**The lattice parameter a of TlS (I4/mcm) as a function of pressure**

At what pressure does the lattice parameter a of TlS (I4/mcm) reach 7.18 Å within 0.03 Å? Runs with PBEsol in CP2K settle this. Calculations are available only at 0, 2, 4 and 8 GPa, so the answer must be chosen from these settings.

The search begins at 0 GPa with a value of 7.73 Å. It is known that pressure usually shortens the lattice parameters. The present value is too high, so the search moves to 4 GPa and obtains 7.41 Å.

A straight line through the two latest results gives about 6.9 GPa for the target. The nearest available setting, 8 GPa, yields 7.18 Å. The target of 7.18 Å is thereby reached within the tolerance, after three runs in total.